A search over biaxial strain in the (0001) plane for a chosen minimum direct gap of CsMnI3 (P6_3/mmc)

For CsMnI3 (P6_3/mmc), the question was at which biaxial strain in the (0001) plane its minimum direct gap would equal 2.768 eV, to within 0.005 eV. Runs with r2SCAN in VASP were made to answer it. Runs were possible at -3.6, -2.4, -1.2 and 0 % and at no intermediate or further settings.

The first value obtained, at 0 %, was 2.833 eV. Since the first run was at the limit of the range and gave too high a value, every remaining candidate lay on one side of it. The following run used −1.2 % and returned 2.805 eV.

Drawing a straight line through the last two results placed the target near −2.8 %. The closest setting available was −2.4 %, and it gave 2.771 eV. The search was therefore finished, having reached 2.768 eV within the tolerance.